The question is which biaxial strain in the (001) plane gives Cu2S (I4_1/amd) a density of 5.845 g/cm³, allowing a deviation of 0.005 g/cm³. I answer it with GPAW 26.7.0, at the PBEsol level. The available settings are limited to 0, +0.75, +1.5 and +2.25 %. No other settings can be run.

At +1.5 % the result is 5.877 g/cm³.

So far the result is too high. It is known that stretching a crystal usually lowers its density. This points me to +2.25 %, and that run gives 5.846 g/cm³.

This result lies close enough to 5.845 g/cm³, and the search ends after two runs.